# Screening crystals that contain silicon for a specified mean nearest-neighbour distance

For 12 crystals that contain silicon, the aim was to find one with a mean nearest-neighbour distance of 2.48 Å, within 0.03 Å. The mean nearest-neighbour distance was obtained one candidate at a time, with PBE in VASP. For each candidate, the mean atomic mass, which was known beforehand, is given in the following table.

\begin{tabular}{lr}
\hline
candidate & mean atomic mass (u) \\
\hline
ZrNiMoSi2 (I-4m2) & 60.41 \\
Si6SnC9 (P3m1) & 24.71 \\
IrRuSi4 (R-3m) & 67.61 \\
TiNiRuSi2 (I-4m2) & 52.76 \\
Si2GeN4 (Pm) & 26.40 \\
FeSi2 (P4/mmm) & 37.34 \\
Na2Si2O5 (Ccc2) & 20.24 \\
Zr3Hf5Si8 (C2) & 86.93 \\
HfSi2SnO8 (P2) & 40.11 \\
SiPbO4 (I4\_1md) & 49.88 \\
Y4Pd4SiBi (P4/m) & 101.84 \\
Li2In2SiGe3O12 (P1) & 34.07 \\
\hline
\end{tabular}

For crystals that contain silicon, a higher mean atomic mass has been found in earlier results to go mostly with a larger mean nearest-neighbour distance. The choice was guided by this.

A value of 2.82 Å was obtained for Y4Pd4SiBi, the first candidate.

The result exceeded the target, and Zr3Hf5Si8, whose mean atomic mass was 86.93 u, was chosen for its lower mean atomic mass. It gave 2.58 Å.

To bring the result down, IrRuSi4 was taken next, as its mean atomic mass of 67.61 u is lower. It gave 2.46 Å.

After three runs, IrRuSi4 was found to meet the target, with 2.46 Å.